Find the share of In replaced by Al for which the formation energy of GaIn3Te3Se (Immm) equals -0.2883 eV/atom, within 0.0040 eV/atom. The calculations use r2SCAN and run in GPAW. The runs can be done at 0, 33.3, 66.7 and 100 %. No other settings are possible.

The first run is at 0 %. It gives -0.3755 eV/atom. Step 2. The value from the first run is too low. That run used an end setting, so all remaining settings lie on one side of it. We take 33.3 % next. The result is -0.3243 eV/atom. A straight line through the last two runs reaches the target at about 57 %. The nearest setting available is 66.7 %. It gives -0.2973 eV/atom. The last step went the right way, but not far enough. So the next run is at 100 %, further on. It gives -0.2860 eV/atom. This value is close enough to the target of -0.2883 eV/atom. The search stops here.